At which strain along [100] under uniaxial stress does the uniaxial stress of CaCoO2 (P4/mmm) come to −2.6 GPa, within 0.3 GPa? We answered this with rigid-ion Morse calculations in LAMMPS. Only -1.6, -0.8, +0.8 and +1.6 % are available as settings for the runs.

A first calculation at −1.6 % yields −3.2 GPa. It is known that more stretching needs more tensile stress. The result so far was too low, so the next setting was −0.8 %. This gave −1.6 GPa. No available setting reaches −2.6 GPa within the tolerance. The two neighbouring settings −1.6 % and −0.8 % give results on either side of it. Of these, −1.6 % is closer, with −3.2 GPa. Linear interpolation places the target at about −1.30 %.